## How the strain along [0001] under uniaxial stress controls the mean nearest-neighbour distance of SnGeSiC (P3m1)

The target is a mean nearest-neighbour distance of 2.1205 Å for SnGeSiC (P3m1), with a tolerance of 0.0009 Å. The setting to be varied is the strain along [0001] under uniaxial stress. All runs use PBE+D3(BJ) in CP2K. Runs are possible at 0, +1.2, +2.4 and +3.6 %, and at no other setting.

A first calculation at 0 % yields 2.1030 Å. So far the result is too low. It is known that stretching a crystal usually moves its atoms apart. The search therefore moves to +2.4 %. The value there is 2.1148 Å. The last two runs define a straight line. It meets the target at roughly +3.6 %. The closest setting available is +3.6 %, with a result of 2.1205 Å. The target of 2.1205 Å is thus met. The search required three runs.

All runs are collected in the following table. They appear in the order of calculation.

| strain (%) | mean nearest-neighbour distance (Å) |
|---|---|
| 0 | 2.1030 |
| 2.4 | 2.1148 |
| 3.6 | 2.1205 |